For Fe2NiPt (Cmmm), the biaxial strain in the (010) plane is to be found at which the strain normal to the plane equals -1.7 % to within 0.3 %. The question is answered by calculations with MACE-MPA-0, using MACE 0.3.16. No settings other than -3, -1.5, +1.5 and +3 % were considered in the calculations.

The value obtained in the first run, at -3 %, is 3.5 %. The next run used -1.5 %, which gave 1.8 %. This setting was chosen on the side indicated by physics, since a crystal that is stretched in a plane usually gets thinner across it and the preceding value was too high.

The target is estimated at about +1.6 % by a straight line through the two latest runs. The nearest setting that can be used is +1.5 %, and it gives -1.8 %. The deviation from the target is within the tolerance. The search was therefore closed.